The question was which of 10 crystals of space group P-3m1 that contain tin had a mean nearest-neighbour distance of 2.58 Å, within 0.05 Å. The mean nearest-neighbour distance was calculated with PBE in the unnamed plane-wave code, one candidate at a time.

The table below lists the mean atomic mass of the candidates, which was known before the search began.

```
candidate   mean atomic mass (u)
Ni5CuSn6                    89.1
CuAg3Sn4                   107.7
HgSnPb4Te6                 159.5
SnPb2Se3                   128.3
Mg3ZrSn2O9                  36.4
ZnSnPb4Te6                 148.2
CdSnPb4Te6                 152.1
CuPd3Sn4                   107.2
SnSiO4                      35.1
CdCu2SnO4                   52.8
```

Earlier results for crystals of space group P-3m1 that contain tin had shown that those with a higher mean atomic mass mostly had a larger mean nearest-neighbour distance, and this guided the choice.

A first calculation, for SnSiO4, gave a mean nearest-neighbour distance of 1.74 Å. The value lay below the target. The next candidate therefore had a higher mean atomic mass: CuAg3Sn4, with 107.7 u, which gave 2.77 Å. A straight line through the last two results put the target at a mean atomic mass of about 94.3 u. Of the candidates left, Ni5CuSn6 came nearest, at 89.1 u, and it gave 2.58 Å. It was thus the crystal that had been looked for, with a result matching the target of 2.58 Å.